**Search among crystals that contain indium for a given maximum zone-centre phonon frequency without LO shift**

Candidates are drawn from 9 crystals that contain indium, and for each in turn the maximum zone-centre phonon frequency without LO shift is calculated with PET-OMat-S in UPET 0.3.1. The aim is a value of 121 cm⁻¹, within 20 cm⁻¹.

For all candidates the mean atomic mass is available in advance:

```json
[
  {"candidate": "Al3Ga2InP6", "structure": "P3m1", "mean atomic mass (u)": 43.42},
  {"candidate": "InAgAu", "structure": "half-Heusler", "mean atomic mass (u)": 139.89},
  {"candidate": "YInN2", "structure": "P3m1", "mean atomic mass (u)": 57.94},
  {"candidate": "In4CuAu", "structure": "I422", "mean atomic mass (u)": 119.97},
  {"candidate": "GaIn3Sb2AsP", "structure": "Pm", "mean atomic mass (u)": 95.45},
  {"candidate": "Li4InH4", "structure": "I4/m", "mean atomic mass (u)": 16.29},
  {"candidate": "InPS3", "structure": "Immm", "mean atomic mass (u)": 48.39},
  {"candidate": "In2Ni2Pd", "structure": "P3m1", "mean atomic mass (u)": 90.69},
  {"candidate": "InAlN2", "structure": "P4/mmm", "mean atomic mass (u)": 42.45}
]
```

Earlier results for crystals that contain indium show that those with a higher mean atomic mass mostly have a lower maximum zone-centre phonon frequency without LO shift. This guides the choice of candidate.

The first calculation, for InPS3, yields 618 cm⁻¹.

With the result above the target, In4CuAu follows, having a mean atomic mass of 119.97 u, which is higher. Its result is 155 cm⁻¹.

Drawing a straight line through the two latest results gives a mean atomic mass of roughly 125.23 u. InAgAu, with 139.89 u, is nearest among those remaining and returns 123 cm⁻¹.

This crystal meets the target within the tolerance and is the one sought, found after three runs.